Search over biaxial strain in the (100) plane for a target strain normal to the plane in TiO2 (Pbcn)

Sought here is the biaxial strain in the (100) plane at which TiO2 (Pbcn) attains a strain normal to the plane of 1.028 %, within 0.200 %, as calculated with PET-MAD-S 1.6 in UPET 0.3.1. Only the following settings are available for the runs: -2, -1, +1 and +2 %.

A first run at +1 % results in −1.052 %. So far the value is too low. Since a crystal that is stretched in a plane usually gets thinner across it, the next setting lies on the side that corrects this, and −1 % gives 1.073 %.

With this, the search is complete after two runs. Between the runs, interpolation gives about −0.96 % for exactly 1.028 %.